### The strain along [110] under uniaxial stress required for a set volume per atom in TiCu (P4/nmm)

We seek the strain along [110] under uniaxial stress at which TiCu (P4/nmm) has a volume per atom of 14.931 Å³, to within 0.008 Å³. The volume per atom is calculated with EAM using LAMMPS. Consider only -1.5, -0.75, 0, +0.75 and +1.5 %, since runs at any other setting are not possible here.

We begin at -0.75 % and obtain 14.805 Å³. The value so far is too low. Since stretching a crystal usually gives it more volume, the next setting is 0 %. It gives 14.846 Å³. A straight line through the last two runs reaches the target at about +1.55 %. The nearest available setting is +1.5 %, which gives 14.932 Å³. The tolerance is satisfied, and the search is complete.